Selecting among bismuth-doped crystals by change in volume per atom

Which of 12 bismuth-doped crystals has a change in volume per atom of 0.65 %, within 0.10 %? The change in volume per atom is calculated with PET-MAD-S 1.6 in UPET, one candidate at a time. From earlier calculations, the candidates have the following distances to the site's neighbours:

<table>
<tr><th>candidate</th><th>crystal structure</th><th>defect</th><th>mean distance to neighbours (Å)</th></tr>
<tr><td>ZnCd2HgTe4</td><td>I-4</td><td>Bi-doped, cell of 32 atoms</td><td>3.0389</td></tr>
<tr><td>In2TeC</td><td>R3m</td><td>Bi-doped, cell of 28 atoms</td><td>2.8871</td></tr>
<tr><td>Si3Sn</td><td>P-4m2</td><td>Bi-doped, cell of 32 atoms</td><td>2.6620</td></tr>
<tr><td>BaYAgTe3</td><td>Cmcm</td><td>Bi-doped, cell of 36 atoms</td><td>3.0112</td></tr>
<tr><td>Sn4Pb2Te3Se3</td><td>P2/m</td><td>Bi-doped, cell of 24 atoms</td><td>3.1121</td></tr>
<tr><td>WSiGe</td><td>I4mm</td><td>Bi-doped, cell of 27 atoms</td><td>2.7800</td></tr>
<tr><td>SiGe</td><td>Pmma</td><td>Bi-doped, cell of 32 atoms</td><td>2.6562</td></tr>
<tr><td>TaW2MoN4</td><td>P-3m1</td><td>Bi-doped, cell of 32 atoms</td><td>2.4989</td></tr>
<tr><td>HfSiC2</td><td>Cmc2_1</td><td>Bi-doped, +1.5% biaxial strain in the (10-10) plane, cell of 32 atoms</td><td>2.2565</td></tr>
<tr><td>Ge2Sb2Te5</td><td>Cm</td><td>Bi-doped, cell of 36 atoms</td><td>3.1355</td></tr>
<tr><td>MoP</td><td>WC type</td><td>Bi-doped, cell of 36 atoms</td><td>2.6518</td></tr>
<tr><td>Mg4P2Se</td><td>P4/mmm</td><td>Bi-doped, cell of 28 atoms</td><td>2.8572</td></tr>
</table>

Among bismuth-doped crystals, a larger distance to the site's neighbours mostly goes with a smaller change in volume per atom, as earlier results show. The search uses this to pick candidates.

1. Starting with Bi-doped ZnCd2HgTe4, the change in volume per atom comes out as 1.85 %.
2. Too high, so we move to a larger distance to the site's neighbours. For Bi-doped Ge2Sb2Te5, with 3.1355 Å, the result is 0.64 %.

The match is within the tolerance, so the search over crystals is complete.